Target density of CoNiRu (C2/m): determination of the strain along [010] under uniaxial stress

At which strain along [010] under uniaxial stress does the density of CoNiRu (C2/m) reach 10.30 g/cm³, within 0.01 g/cm³? Calculations with r2SCAN in VASP answer this. Calculations are available only at -1.5, 0, +1.5 and +3 %.

The first run, at 0 %, gives 10.26 g/cm³.

The value so far is too low. Since stretching a crystal usually lowers its density, the next setting is -1.5 %, which gives 10.30 g/cm³. This meets the target within the tolerance, and no further runs are needed.